Search over share of Te replaced by Se for a wanted mean nearest-neighbour distance of Mg2Cd2HgTe5 (C2)

For Mg2Cd2HgTe5 (C2), the share of Te replaced by Se was sought at which the mean nearest-neighbour distance equals 2.64 Å, within 0.01 Å. The answer was obtained from PBEsol calculations in the unnamed code. No runs can be made at settings other than 0, 40, 60, 80 and 100 %.

The first run, at 80 %, gave 2.61 Å.

Too low a value was obtained, and one run does not show which way to go. A second run at 60 % gave 2.64 Å.

With this result the target of 2.64 Å is reached within the tolerance, and the search was ended after two runs.